Here is how I found the strain along [1-100] under uniaxial stress at which LiNbO3 (R-3c) has a volume per atom of 10.709 Å³, to within 0.008 Å³. All runs were done with PET-MAD-S 1.6 in UPET 0.3.1. Bear in mind that the calculations can be set up at 0, +1, +2 and +3 % and at no other settings.

To begin with I tried +3 %, which gave 10.769 Å³. Since the value was too high and stretching a crystal usually gives it more volume, the sensible next step was +2 %. It gave 10.714 Å³. This run, at +2 %, gave 10.714 Å³, which is close enough to 10.709 Å³, and so two runs were enough.